Which biaxial strain in the (001) plane brings HfSi (Pnma) to the desired volume per atom

Using PBEsol in GPAW, I searched for the biaxial strain in the (001) plane at which the volume per atom of HfSi (Pnma) equals 16.825 Å³, within a tolerance of 0.020 Å³. Please keep in mind that the runs are restricted to 0, +0.5, +1 and +1.5 %.

At +1 %, the first calculation gave 17.025 Å³. It is known that stretching a crystal usually gives it more volume. As the value was too high, the next run used +0.5 %, and the result was 16.901 Å³. On a straight line through the two latest runs, the target falls at about +0.19 %. The run at 0 %, the closest available, gave 16.777 Å³. No setting meets the requirement. The target of 16.825 Å³ lies between the results for 0 % and +0.5 %, which are neighbouring settings, but neither result is within the tolerance. The closer of the two is 0 %, with 16.777 Å³. A straight line between the two results reaches 16.825 Å³ at about +0.19 %.